Which of 11 crystals of space group I-4m2 has a Young's modulus of 43.0 GPa, within 6.0 GPa? The Young's modulus is calculated for one candidate at a time with PBEsol in VASP.

For each candidate, the volume per atom from earlier calculations is as follows.

```
candidate   volume per atom (Å³)
BeCd2Se3                   24.02
HfPdRuSi2                  15.10
GaIn2P3                    23.54
Al3SbAs2                   24.95
In3As2N                    23.28
TiAl2Ag                    15.96
Li2ScInO4                  10.49
MgHg2SeS2                  25.52
SrZnCuGe2                  18.73
Ga3AsN2                    14.55
LaTaSiGeO8                 12.24
```

Among crystals of space group I-4m2, a larger volume per atom has mostly gone with a lower Young's modulus in earlier results. The choice of candidates follows this rule.

The first candidate, SrZnCuGe2, gives a Young's modulus of 109.5 GPa.

The value is too high. Al3SbAs2 is calculated next, because its volume per atom of 24.95 Å³ is larger. The result is 88.9 GPa.

To lower the result, MgHg2SeS2, with a larger volume per atom of 25.52 Å³, is calculated next: 42.9 GPa.

The search ends here, as this crystal fulfils the requirement.